The pressure at which the density of Y3Si6N11 (P4bm) reaches 4.368 g/cm³, within 0.020 g/cm³, is determined from r2SCAN calculations performed with VASP. Calculations were restricted to 0, 3, 6, 9 and 12 GPa.

A value of 4.120 g/cm³ results from the initial calculation at 0 GPa. Because pressure raises the density and the current value was too low, 6 GPa was chosen for the next run, giving 4.279 g/cm³. Linear estimation based on the last two runs gives a setting of about 9.4 GPa. The run at 9 GPa, the closest available, results in 4.357 g/cm³. The target of 4.368 g/cm³ is thus met within the tolerance, and no further runs were required.

Every run is reported in the table below in the order in which it was made.

```
pressure (GPa),density (g/cm³)
0,4.120
6,4.279
9,4.357
```